### Locating the pressure that yields a desired density for AlBAsN (P-6m2)

At which pressure does the density of AlBAsN (P-6m2) reach 3.91 g/cm³, within 0.02 g/cm³? We answer this with PBE+D3(BJ) calculations in VASP. Runs can be carried out only at 0, 1.5, 3 and 4.5 GPa, with no intermediate settings.

The search begins at 1.5 GPa, with a result of 3.68 g/cm³. 4.5 GPa is chosen next because the value is too low and pressure raises the density. This run gives 3.91 g/cm³. This value falls inside the tolerance, which concludes the search.